PtTe (R-3m): finding the biaxial strain in the (0001) plane that gives the wanted density

This entry records a search over biaxial strain in the (0001) plane for PtTe (R-3m). The target is a density of 11.53 g/cm³, within 0.01 g/cm³, and each run is a rev-vdW-DF2 calculation in VASP. The available runs cover 0, +0.5, +1 and +1.5 % and nothing in between.

My first calculation is at 0 %. It gives 11.56 g/cm³.

With the value too high, I used what is known from physics: stretching a crystal usually lowers its density. That pointed me to +0.5 %, and the run gave 11.52 g/cm³. That is within the tolerance, so I ended the search here after two runs.